# A search among crystals that contain aluminium for a given minimum direct gap

Which of 12 crystals that contain aluminium has a minimum direct gap of 3.53 eV, within 0.10 eV? The minimum direct gap is calculated for one candidate at a time, with r2SCAN in VASP. Earlier calculations report the mean nearest-neighbour distance for all candidates. The values are collected in the following table.

| candidate | structure | mean nearest-neighbour distance (Å) |
|---|---|---|
| La2YAlO6 | P3m1 | 2.216 |
| Al3InAs2P2 | Pm | 2.409 |
| Al3GaIn2Sb3As3 | Cm | 2.565 |
| AlGa2Sb3 | C222_1 | 2.660 |
| AlGaInN3 | Cm | 1.941 |
| AlGa2InSb4 | Pmm2 | 2.686 |
| AlGa3In2N6 | P3m1 | 1.962 |
| Al2In4Sb3As3 | Cm | 2.630 |
| Al2GaSbAs2 | I-4m2 | 2.508 |
| AlBiO3 | R3m | 1.941 |
| Sc2Al3BN6 | Cm | 1.810 |
| AlGa4InAs6 | P3m1 | 2.473 |

Earlier results for crystals that contain aluminium show a trend. Those with a larger mean nearest-neighbour distance mostly have a smaller minimum direct gap. We use this to guide the choice.

First, AlGa2Sb3 is calculated. The result is 0.85 eV.

This is too low, so the next candidate has a smaller mean nearest-neighbour distance: AlGaInN3, with 1.941 Å. It gives 1.68 eV.

This is under the target. Next is Sc2Al3BN6, with a smaller mean nearest-neighbour distance of 1.810 Å. The result is 3.46 eV.

This matches the target of 3.53 eV. The search stops with this crystal.